This search looks for the thickness of a film with (0001) faces that gives TaSi2 (P6_222) a surface energy of 2.356 J/m². The tolerance is 0.006 J/m². Each run uses PBE in VASP. The search is limited to 4.4, 6.6, 8.8 and 11 Å. Runs cannot be made at any other setting.

At 8.8 Å, the first calculation gives 2.342 J/m². The result lies below the target. A second setting is needed to see the trend. At 4.4 Å, the value is 2.148 J/m². The value moved away from the target. So the search turns round, to 11 Å. The result is 2.356 J/m². This lies within the tolerance. The search took three runs.